Adjustment of pressure to meet a mean nearest-neighbour distance specification for Ge2C3 (R-3m)

The task is to locate the pressure at which Ge2C3 (R-3m) reaches a mean nearest-neighbour distance of 1.7832 Å, with a tolerance of 0.0006 Å. Calculations were done with rVV10 in the unnamed code. Runs are available only at 0, 1.5, 3 and 4.5 GPa.

The first run, at 4.5 GPa, gives 1.7813 Å.
At this stage the value is too low. Given that pressure usually brings the atoms closer together, 1.5 GPa is the setting to try. It returns 1.7875 Å.
From the last two points, a linear estimate places the target at about 3.6 GPa. The run at 3 GPa, the closest setting, returns 1.7844 Å.
Result of the search: no setting found. The target, 1.7832 Å, falls between the values for the neighbouring settings 3 GPa and 4.5 GPa, and neither is close enough. 3 GPa is nearer, at 1.7844 Å. Interpolating linearly, the target would be reached at about 3.6 GPa.